Which of 12 crystals that contain indium has a bulk modulus of 158.2 GPa, within 5.0 GPa? The bulk modulus is calculated with PET-MAD-S 1.6 in UPET, one candidate at a time.

Values of volume per atom for the candidates, taken from earlier calculations:

```
candidate           volume per atom (Å³)
Y2In3N5 (Immm)                    13.445
Al2InBi2As (Cm)                   30.597
GaIn3Sb3N (Amm2)                  27.767
GaIn4As2N3 (R3m)                  19.078
Al2GaInSb4 (P-4m2)                30.676
ScGa4In3N8 (P1)                   13.248
ScInN2 (Pmmm)                     11.916
In7Sb6As (R3m)                    33.983
AlGaIn2SbAs3 (Pm)                 26.961
In2SbP (P3m1)                     30.121
In4Se5S (P1)                      28.830
YScIn2N4 (Pmm2)                   12.758
```

The choice is guided by earlier results for crystals that contain indium: where the volume per atom is larger, the bulk modulus is mostly lower. The search starts with AlGaIn2SbAs3, whose bulk modulus comes out as 56.6 GPa. Too low. Next is ScGa4In3N8, whose volume per atom is smaller at 13.248 Å³, giving 159.3 GPa. The result is within the tolerance, and this crystal is the one sought.